For AgF (rock salt), the question is which biaxial strain in the (110) plane gives a strain normal to the plane of -2.139 %, within 0.200 %. Calculations with PBEsol, run in Quantum ESPRESSO, are used to answer it. The data set covers the settings -1, -0.5, +0.5 and +1 % and no others.

Run one is made at -0.5 %. It gives 1.071 %. The value so far is too high. Since a crystal that is stretched in a plane usually gets thinner across it, the next setting to try is +1 %, which gives -2.201 %. The value is within the tolerance, which completes the search after two runs.